This search looks among 10 crystals that contain nickel for one with a minimum direct gap of 3.262 eV, within 0.060 eV. Candidates are calculated one by one with HSE06 in the unnamed plane-wave code.

The formation energy of every candidate is known from earlier calculations. We list them below.

```
candidate	formation energy (eV/atom)
MgNiO3 (R-3)	-1.56
BaNiF6 (R-3m)	-2.63
Y2ZnNiO6 (R-3)	-2.35
NiPbO2 (Cmcm)	-1.00
SrNiO2 (Cmcm)	-2.05
SrNiF6 (R-3m)	-2.58
BaNiO2 (Cmcm)	-2.03
CaNiO2 (Cmcm)	-2.05
TiNiGe (half-Heusler)	-0.77
SrNiO3 (P6_3mc)	-1.73
```

We choose candidates using a trend in earlier results for crystals that contain nickel. In these, the minimum direct gap is mostly smaller when the formation energy is higher.

BaNiF6 is the first candidate. It gives 4.210 eV.

Since the value is too high, we move to a higher formation energy. The candidate is MgNiO3 (-1.56 eV/atom), which gives 3.262 eV.

This is the crystal we were looking for. No more candidates are needed.